Which biaxial strain in the (0001) plane gives ZnSnN2 (R3m) a density of 6.42 g/cm³, to within 0.02 g/cm³? Runs with PET-OMAD-S in UPET settle the question. You can run the calculation only at -2, -1, 0, +1 and +2 %.

A first calculation at -2 % gives 6.70 g/cm³.

The current value is too high. From physics we know that stretching a crystal usually lowers its density, so 0 % is the sensible next choice. It yields 6.52 g/cm³.

A straight line through the two latest points meets the target at roughly +1.1 %. At +1 %, the nearest setting, the result is 6.43 g/cm³.

This lies within the tolerance, so the search stops.